The question is which of 10 crystals of four elements has an effective electron mass of 1.2 mₑ, within 0.1 mₑ. The effective electron mass is calculated with LDA in VASP 6.6.1, one candidate at a time. Geometries were taken from an HSE06 relaxation done beforehand.

The following values of the band gap were calculated earlier. There is one per candidate.

| candidate | band gap (eV) |
|---|---|
| YBi3Se2O4 (Amm2) | 1.298 |
| Cd4SiGeO8 (P2/m) | 0.834 |
| Y3BiSe2O4 (Amm2) | 1.605 |
| Si3Ge4SnC8 (Fmm2) | 1.554 |
| ScTaPb2O6 (I4/m) | 2.274 |
| LaLuGa2O6 (R32) | 3.715 |
| RbK2Nb3O9 (P3m1) | 2.574 |
| GaBiTeO6 (P312) | 2.357 |
| Mg2AlAgS4 (I-42m) | 2.188 |
| Rb2KNb3O9 (P3m1) | 2.675 |

Candidates are chosen with one trend in mind. In earlier results for crystals of four elements, those with a larger band gap mostly show a larger effective electron mass.

Candidate one is RbK2Nb3O9. Its calculated effective electron mass is 1.0 mₑ.

The last result is too low. A larger band gap should help, so Rb2KNb3O9 (2.675 eV) is calculated. It gives 1.2 mₑ.

The result is within the tolerance of the target. This crystal is the answer, found after two runs.